At what biaxial strain in the (0001) plane does the density of Sr3LiIrO6 (R-3c) reach 6.027 g/cm³, within 0.006 g/cm³? Calculations with CHGNet 0.3.0 in the chgnet package answer the question. The calculations could be run only at -0.5, 0, +0.5 and +1 %.

The first run, at +1 %, gives 5.947 g/cm³. So far the value is too low. Physics tells us that stretching a crystal usually lowers its density. That points the search toward 0 %. The run there gives 6.023 g/cm³. This meets the target closely enough, and the search ends.